# Finding the biaxial strain in the (001) plane at which KLaSn2O6 (P4/mmm) reaches a set minimum direct gap

We look for the biaxial strain in the (001) plane that brings the minimum direct gap of KLaSn2O6 (P4/mmm) to 3.74 eV, within 0.03 eV, calculating each setting with HSE06@PBE in GPAW. The crystal structures had been relaxed with r2SCAN before these calculations. The settings available for the runs are 0, +1, +2 and +3 %, and no others.

Run one is at +1 %. It gives 3.58 eV. That is too low. One run does not show which way to go, so a second run follows at +3 %. It gives 3.24 eV. Following a straight line through the two latest results, the target should lie near +0.1 %. The run at 0 %, the nearest setting, gives 3.75 eV. The value lies within the tolerance of the target, so no further runs are needed.